This search determined the biaxial strain in its plane at which the effective hole mass of WMoTe4 (single layer) equalled 0.576 mₑ within 0.004 mₑ, using revTPSS in VASP. Structural relaxation had been carried out earlier with a different method, PBEsol. At no setting other than -1.2, 0, +1.2 and +2.4 % was a run possible.

The search began at 0 %, where the calculation gave 0.551 mₑ. The result was too low, and by itself it could not show the direction to take. A run at +1.2 % followed and gave 0.510 mₑ. A linear estimate from the last two runs gave about −0.7 %, and the calculation was therefore made at −1.2 %, the nearest setting, yielding 0.575 mₑ. The target of 0.576 mₑ was thereby met within the tolerance, and the search ended after three runs.

The runs described above are listed below in the order in which they were made.

\begin{tabular}{lr}
\hline
strain (\%) & hole mass (mₑ) \\
\hline
0 & 0.551 \\
1.2 & 0.510 \\
-1.2 & 0.575 \\
\hline
\end{tabular}